### Locating a crystal with a given Fermi velocity among crystals of space group C2/m

Among 13 crystals of space group C2/m, we look for one with a Fermi velocity of 10.05 ×10⁵ m/s, within 0.30 ×10⁵ m/s. Each candidate is calculated in turn, using PBE in VASP.

Earlier calculations give the following values of mean nearest-neighbour distance for the candidates.

```json
[
  {"candidate": "InCuTe2", "mean nearest-neighbour distance (Å)": 2.87},
  {"candidate": "GaAlSb2", "mean nearest-neighbour distance (Å)": 2.86},
  {"candidate": "NiCu2Pt", "mean nearest-neighbour distance (Å)": 2.56},
  {"candidate": "Au", "mean nearest-neighbour distance (Å)": 2.86},
  {"candidate": "GaAuTe2", "mean nearest-neighbour distance (Å)": 2.91},
  {"candidate": "CoCu2Ag", "mean nearest-neighbour distance (Å)": 2.58},
  {"candidate": "CuAgO2", "mean nearest-neighbour distance (Å)": 1.94},
  {"candidate": "Na", "mean nearest-neighbour distance (Å)": 3.68},
  {"candidate": "NiPd", "mean nearest-neighbour distance (Å)": 2.55},
  {"candidate": "WN", "mean nearest-neighbour distance (Å)": 2.07},
  {"candidate": "NiPtW2", "mean nearest-neighbour distance (Å)": 2.69},
  {"candidate": "PtIr", "mean nearest-neighbour distance (Å)": 2.71},
  {"candidate": "Al3Ir", "mean nearest-neighbour distance (Å)": 2.62}
]
```

Among crystals of space group C2/m, a larger mean nearest-neighbour distance has mostly gone together with a higher Fermi velocity in earlier results, and we use this to choose.

1. Our first choice is GaAlSb2. Its Fermi velocity is 9.68 ×10⁵ m/s.
2. Since this falls short, we choose a candidate with a larger mean nearest-neighbour distance, namely GaAuTe2 (2.91 Å). Its result is 8.12 ×10⁵ m/s.
3. Here the rule of thumb fails, since GaAuTe2 moves the result away from the target. We bear in mind that the mean nearest-neighbour distance is not all that counts and continue. To bring the value up, we pick Na, whose mean nearest-neighbour distance of 3.68 Å is larger. This yields 10.06 ×10⁵ m/s.

This is the crystal we were looking for, and the search ends here.